Using strain along [010] under uniaxial stress to adjust the density of W4TeSe4S3 (Cm)

Calculations with rev-vdW-DF2 in VASP are used to answer one question: at which strain along [010] under uniaxial stress does W4TeSe4S3 (Cm) reach a density of 8.682 g/cm³, within 0.009 g/cm³? Runs can only be made at -1.6, -0.8, 0, +0.8 and +1.6 %.

Our first run is at +0.8 %. It yields 8.641 g/cm³. Here the result is too low. Since stretching a crystal usually lowers its density, we can tell where to look rather than guess. The next run uses -0.8 %, and it yields 8.729 g/cm³. A straight line through the last two runs reaches the target at about +0.05 %. The nearest available setting is 0 %, which gives 8.685 g/cm³. We are now within the tolerance, and the search is complete.

All runs mentioned above are shown in the table below. Their order follows the order of the work.

```json
[
  {"strain (%)": 0.8, "density (g/cm³)": 8.641},
  {"strain (%)": -0.8, "density (g/cm³)": 8.729},
  {"strain (%)": 0, "density (g/cm³)": 8.685}
]
```